This section follows a search through 10 crystals of three elements for a minimum direct gap of 1.14 eV, with a tolerance of 0.20 eV, where each candidate was calculated in turn with HSE06 in VASP 6.6.1. The crystal structures used here had been relaxed beforehand with PBEsol. Known values of the mean atomic mass for all candidates are collected in the following table.

| candidate | structure | mean atomic mass (u) |
|---|---|---|
| SiPbC2 | P3m1 | 64.83 |
| ScTaO4 | C2/c | 48.32 |
| Cd3SeS2 | P3m1 | 80.05 |
| In3AsP2 | P3m1 | 80.22 |
| NaRhO2 | R-3m | 39.47 |
| Si3Ge3N8 | Pm | 29.59 |
| LiScTe4 | P2_1/c | 93.72 |
| SiSn3O8 | C2/m | 42.68 |
| InHO2 | Pmn2_1 | 36.96 |
| Zr3HfO8 | P-42m | 48.35 |

Since earlier results for crystals of three elements mostly pair a higher mean atomic mass with a smaller minimum direct gap, candidates were chosen with this in mind. For NaRhO2, the first candidate, the calculated minimum direct gap is 3.49 eV. The value is too high, which points to a crystal with a higher mean atomic mass, and Cd3SeS2, whose mean atomic mass is 80.05 u, yields 1.81 eV. To bring the value down, the search moves to a higher mean atomic mass and takes LiScTe4 (93.72 u), which gives 0.82 eV. As the result falls short of the target, In3AsP2, with a lower mean atomic mass of 80.22 u, is calculated next and gives 1.02 eV. This is the crystal that was sought, and the search ends here.